# CaYPS (P4/mmm): mean nearest-neighbour distance against biaxial strain in the (100) plane

For CaYPS (P4/mmm), the mean nearest-neighbour distance depends on the biaxial strain in the (100) plane. This search finds the biaxial strain in the (100) plane that gives a mean nearest-neighbour distance of 2.786 Å, within 0.003 Å. The calculations are done with MACE-MPA-0 in MACE. Only the settings -2.4, -1.6, -0.8 and 0 % are available for runs.

The starting setting is 0 %. The calculated value there is 2.833 Å. The value so far is too high. Since stretching a crystal usually moves its atoms apart, the next setting is taken from the side this points to. That setting is -0.8 %. It gives 2.810 Å. The last two results define a straight line. This line meets the target at about -1.63 %. The next run uses the nearest setting, -1.6 %, and gives 2.788 Å. The target of 2.786 Å is reached within the tolerance. The search stops after three runs.

The runs described above are listed below in chronological order.

| strain (%) | mean nearest-neighbour distance (Å) |
|---|---|
| 0 | 2.833 |
| -0.8 | 2.810 |
| -1.6 | 2.788 |